## Reaching a target volume per atom in Ge6Te2Se3S (C2/m) by varying the pressure

We want the pressure at which Ge6Te2Se3S (C2/m) has a volume per atom of 22.53 Å³. A deviation of up to 0.08 Å³ is acceptable. The calculations use r2SCAN in GPAW. Runs are available only at 0, 1.5, 3 and 4.5 GPa.

At 0 GPa, the first run yields 23.20 Å³. At this point the value is too high. A known fact helps here: pressure lowers the volume per atom. It points the search toward 3 GPa. The value for 3 GPa is 22.07 Å³. A linear estimate from the last two runs points to about 1.8 GPa. The closest setting we can use is 1.5 GPa. The result there is 22.57 Å³. That result is close enough to the target of 22.53 Å³. The search stops here.